**Finding the pressure that gives Mg2CdAg (Heusler) the wanted density**

The question is at which pressure the density of Mg2CdAg (Heusler) reaches 6.186 g/cm³, within 0.030 g/cm³. We answer it with WC calculations in SIESTA 5.4.2. The set of possible runs is limited to 0, 2, 4 and 8 GPa.

So first we try 0 GPa. That gives 5.869 g/cm³.

The value so far is too low. We know that pressure raises the density, so the next setting should lie on the side that corrects this. That points to 2 GPa, which gives 6.056 g/cm³.

If we draw a straight line through the last two runs, it reaches the target at about 3.4 GPa. The nearest setting we can use is 4 GPa, and that gives 6.199 g/cm³.

Since this is within the tolerance of the target value, there is no need for another run.